LiInTe2 (I-42d): determination of the biaxial strain in the (001) plane required for a specified mean nearest-neighbour distance

At what biaxial strain in the (001) plane does LiInTe2 (I-42d) have a mean nearest-neighbour distance of 2.79 Å, within 0.01 Å? This is determined by calculation, using PBEsol in SIESTA 5.4.2. Runs are limited to 0, +1.5, +3 and +4.5 %, and no intermediate settings are available.

The first run, at 0 %, gives 2.76 Å. The value so far is too low. Since stretching a crystal usually moves its atoms apart, the next setting is +3 %, on the side this indicates. It gives 2.79 Å. This is within tolerance of the target, so the search ends after two runs.